# Finding a match for a given ionisation energy in films with (100) faces

There are 10 films with (100) faces. We need one with an ionisation energy of 4.902 eV within 0.100 eV. Each candidate is run separately with PBE in VASP 6.6.1.

Earlier calculations give the mean nearest-neighbour distance of each candidate:

| candidate | crystal structure | film | mean nearest-neighbour distance (Å) |
|---|---|---|---|
| Sr2ZrSnO6(100) | I4/m | 5.8 Å | 2.104 |
| ScGaO3(100) | C2/m | 12.7 Å | 1.905 |
| AlGaWO6(100) | P-42_1m | 9.2 Å | 1.862 |
| InTe(100) | I4/mcm | 8.6 Å | 2.994 |
| TiSiO4(100) | Cmmm | 12.6 Å | 1.789 |
| AlIn2As3(100) | I-4m2 | 8.5 Å | 2.568 |
| Al2GaAs3(100) | I-4m2 | 8.0 Å | 2.462 |
| MgSnO2(100) | P4/nmm | 9.3 Å | 2.059 |
| GaIn2N3(100) | Cmc2_1 | 10.4 Å | 2.026 |
| AlIn4P5(100) | Imm2 | 8.3 Å | 2.478 |

Guide for the choice: among films with (100) faces, a larger mean nearest-neighbour distance has mostly come with a lower ionisation energy in earlier results. Start: Al2GaAs3(100), with an ionisation energy of 5.228 eV. Too high, so we look for a larger mean nearest-neighbour distance. AlIn2As3(100) has 2.568 Å. It gives 4.987 eV. This crystal fits the target 4.902 eV. The search ends here, after two runs.